The aim is to find the pressure at which Al4GaIn3O12 (R3) has a lattice parameter a of 5.1110 Å, to within 0.0070 Å. I use MACE-MPA-0 in MACE 0.3.16. Available settings: 0, 5, 10 and 20 GPa. Calculations at other settings are not possible.

At 20 GPa, the result is 5.0110 Å.

The value so far is too low. Since pressure usually shortens the lattice parameters, I moved to 5 GPa, which gives 5.0915 Å.

A straight line through the last two runs reaches the target at about 1.4 GPa. The nearest available setting is 0 GPa, which gives 5.1267 Å.

The search ends without a match. Results for 0 GPa and 5 GPa, adjacent settings, fall on either side of 5.1110 Å, and both are outside the tolerance. 0 GPa comes closest at 5.1267 Å. Interpolating linearly between them, I estimate the target setting at about 2.2 GPa.